The strain normal to the plane of Sc4AlN5 (R-3m) should come to −0.56 %, within 0.10 %. The biaxial strain in the (0001) plane that achieves this is sought with PBEsol in Quantum ESPRESSO. The available settings are -2.4, -1.2, +1.2 and +2.4 %, and nothing in between can be run.

Run one: −2.4 %, giving 1.02 %. Because a crystal that is stretched in a plane usually gets thinner across it, a value that is too high calls for a move toward −1.2 %. There the result is 0.51 %. Drawing a straight line through the last two results puts the target at about +1.3 %. The run at +1.2 %, the nearest setting, gives −0.50 %. This lies within the tolerance. Done in three runs.